At which biaxial strain in the (0001) plane does the volume per atom of Zn2HgS3 (P3m1) reach 21.595 Å³, within 0.020 Å³? Calculations with Stillinger-Weber in LAMMPS answer this. The calculations are limited to -1, -0.5, 0, +0.5 and +1 %.

First result: 21.482 Å³, at 0 %.

The current value is too low. Stretching a crystal usually gives it more volume, so +0.5 % is the next choice, and it gives 21.589 Å³. That is within tolerance, so no further run is needed. The search took two runs.